Searching crystals that contain tin for a target formation energy

We search 12 crystals that contain tin for a formation energy of −2.73 eV/atom, within 0.10 eV/atom, calculating one candidate at a time with PBEsol in VASP. We already know the mean atomic mass of every candidate, so we list it here:

| candidate | structure | mean atomic mass (u) |
|---|---|---|
| HfZn3SnO7 | I4mm | 50 |
| Ca2HfSnO6 | P4/mmm | 47 |
| La4AlAgSn2 | C2/m | 116 |
| GeSnPb2Se4 | P4/mmm | 115 |
| Sr2CeSnO6 | P4/mmm | 53 |
| SmCuSn | P6_3mc | 111 |
| AlInSn2O6 | R3 | 48 |
| SrCa6Sn | P4/mmm | 56 |
| InCuSn | Amm2 | 99 |
| Nb2SnPb3O9 | Cm | 71 |
| Hg2SnTeSe2 | Immm | 134 |
| Fe6SiSn2 | P-62m | 67 |

Among crystals that contain tin, a higher mean atomic mass mostly goes with a higher formation energy, judging by earlier results. That guides our choice here.

We begin with Nb2SnPb3O9 and get −1.94 eV/atom. The result is above the target, so we go for a lower mean atomic mass. With Ca2HfSnO6, at 47 u, we get −2.78 eV/atom. This crystal meets −2.73 eV/atom, and we need to look no further.